This section finds the biaxial strain in the (111) plane at which AlF3 (ReO3 type) has a minimum direct gap of 8.214 eV, within 0.010 eV. The runs use PBEsol in Quantum ESPRESSO. The calculations cover only the settings -0.75, 0, +0.75 and +1.5 %.

The first run, at −0.75 %, gives 8.379 eV. Too high a result at the end of the range leaves only one direction open. The first run gave such a result. The next run therefore uses 0 %. It yields 8.341 eV.

The direction was right, but the step was too small. A run further on, at +0.75 %, gives 8.218 eV. With this, the target is reached. Three runs were needed in total.